Determination of the biaxial strain in the (001) plane at which Zr6Al2CO (C2/m) attains a target density

It was to be determined at which biaxial strain in the (001) plane the density of Zr6Al2CO (C2/m) comes to 5.733 g/cm³ within 0.010 g/cm³. Calculations were performed with SevenNet at the SevenNet-0 level. The accessible settings are restricted to -1.2, 0, +1.2 and +2.4 %, and no runs are possible at any other value.

The search was started at 0 %. The result was 5.889 g/cm³.

So far the result is too high. It is known that stretching a crystal usually lowers its density. Accordingly, +1.2 % is chosen as the next setting, and 5.812 g/cm³ is obtained.

A linear estimate from the two most recent runs gives about +2.4 %. Since +2.4 % is the nearest available setting, it was used. The result was 5.737 g/cm³.

This lies within the tolerance, and the search is ended.

A record of the runs, in the order in which they were made, is given below.

```
strain (%),density (g/cm³)
0,5.889
1.2,5.812
2.4,5.737
```